Target: a volume per atom of 13.89 Å³ (tolerance 0.01 Å³) for Ba2TaRuO6 (P4/mmm), adjusted through the strain along [100] under uniaxial stress. Method: MACE-MPA-0, MACE. Within this data set, the setting takes the values -3, -2, -1 and 0 % only.

A first run was made at 0 %. It gives 14.02 Å³. The value obtained so far is too high, and stretching a crystal usually gives it more volume. The search therefore moved to -2 %, where the result is 13.93 Å³. The last two results, connected by a straight line, meet the target at about -2.9 %. At -3 %, the closest available setting, the result is 13.89 Å³. This value lies within the tolerance of the target, and the search stops here.